**Selecting among crystals of space group P-4m2 by band gap**

Which of 16 crystals of space group P-4m2 has a band gap of 0.949 eV, within 0.090 eV? The candidates were calculated one at a time with WC in Elk to answer this. The crystal structures used here had been relaxed beforehand with PBEsol.

For every candidate, the table below gives the mean atomic mass, which was known beforehand.

| candidate | mean atomic mass (u) |
|---|---|
| Cd2SeS | 84 |
| Cd4TeSeS2 | 90 |
| InBSb2 | 92 |
| In2SbP | 96 |
| LaNbO4 | 49 |
| Ga2AsP | 61 |
| Hg2SeS | 128 |
| CsLiSnN2 | 57 |
| HfNbO4 | 56 |
| NbAlO4 | 31 |
| GaInSb2 | 107 |
| HgCdSe2 | 118 |
| InBN2 | 38 |
| ZrHfO4 | 56 |
| SiSnC2 | 43 |
| GaAlAs2 | 62 |

For crystals of space group P-4m2, previous results indicate that the band gap is mostly smaller when the mean atomic mass is higher, and the search made use of this.

1. Starting with HgCdSe2, the calculation yields 0.000 eV.
2. Being too low, the result leads to InBSb2, a candidate with a lower mean atomic mass of 92 u. Its calculation gives 0.000 eV.
3. As the result falls short of the target, GaAlAs2, with a lower mean atomic mass of 62 u, is calculated next and gives 0.911 eV.

This crystal meets the target within the tolerance and ends the search.